### Finding the strain along [001] under uniaxial stress that gives Ba3SrZr2O8 (Amm2) a target mean nearest-neighbour distance

At which strain along [001] under uniaxial stress does the mean nearest-neighbour distance of Ba3SrZr2O8 (Amm2) reach 2.2462 Å, within 0.0030 Å? We answer this with a series of PBE calculations in CP2K 2026.2. Because the runs could be performed only at -1.5, 0, +1.5 and +3 %, the search for the wanted value is restricted to these settings.

The search opens with a run at +3 %, which gives 2.3016 Å. The value so far was too high. Because stretching a crystal usually moves its atoms apart, the next run used +1.5 %, which gave 2.2832 Å. Following a linear estimate of about -1.5 % from the last two runs, we take the closest available setting, -1.5 %, which gives 2.2476 Å. The value is therefore acceptable, and the search concludes after three runs in total.